We look for the pressure that brings the mean nearest-neighbour distance of Pd (fcc) to 2.7146 Å, within 0.0020 Å, using PBEsol calculations in VASP. The accessible settings are limited to 0, 2, 4, 6 and 8 GPa.

A first run at 0 GPa yields 2.7398 Å. 2 GPa is chosen next, because the value is too high and pressure usually brings the atoms closer together. It gives 2.7311 Å.

A linear estimate from the last two runs gives about 5.8 GPa. The next run uses the nearest setting, 6 GPa, and gives 2.7150 Å. This lies within the tolerance of the target, so no further run is needed. Total: three runs.